This section determines the pressure at which MgNi3C (Pm-3m) has a mean nearest-neighbour distance of 2.023 Å, within 0.002 Å, using SevenNet-0 in SevenNet. Runs are restricted to 0, 3, 6, 9 and 12 GPa, and no intermediate settings can be computed.

A first run at 0 GPa results in 2.063 Å. So far the value is too high. Since pressure usually brings the atoms closer together, the next setting lies on the side that corrects this, and 6 GPa gives 2.039 Å. From a linear estimate through the last two runs, the target lies at about 10.0 GPa. The closest setting, 9 GPa, gives 2.029 Å. Drawing a straight line through the last two results puts the target near 10.8 GPa, so the next run is at 12 GPa. It gives 2.020 Å. Neither 9 GPa nor 12 GPa comes within the tolerance, although their results enclose 2.023 Å and no setting lies between them. Of the two, 12 GPa is closer, with 2.020 Å. Interpolating linearly gives about 11.0 GPa as the point where 2.023 Å would be reached.

All runs described above are listed below in the order in which they were made.

```
pressure (GPa)  mean nearest-neighbour distance (Å)
0                                             2.063
6                                             2.039
9                                             2.029
12                                            2.020
```